Matching a required maximum zone-centre phonon frequency without LO shift within a set of crystals of space group P2

This record covers a search among 8 crystals of space group P2 for a maximum zone-centre phonon frequency without LO shift of 802.84 cm⁻¹ within 20.00 cm⁻¹. The maximum zone-centre phonon frequency without LO shift of each candidate was calculated individually, using SevenNet-l3i5 in SevenNet 0.13.0. The mean atomic mass was known for each candidate in advance:

```
candidate	mean atomic mass (u)
CrCo2WO8	40.1
HfSiGe2O8	40.0
NbVWSi6	55.1
Co2WTeO8	46.4
ZrSiSnO6	37.1
NbVMoSi6	45.4
SiGe2PbO8	42.4
LaYTa2O8	59.8
```

Previous results for crystals of space group P2 had shown that a higher mean atomic mass was mostly accompanied by a lower maximum zone-centre phonon frequency without LO shift, and the next pick was based on this.

NbVWSi6 was calculated first. Its maximum zone-centre phonon frequency without LO shift came out at 381.49 cm⁻¹. The value was below the target. HfSiGe2O8 followed, with a lower mean atomic mass of 40.0 u, and yielded 791.54 cm⁻¹. This crystal matched the requirement, and the search ended after two runs.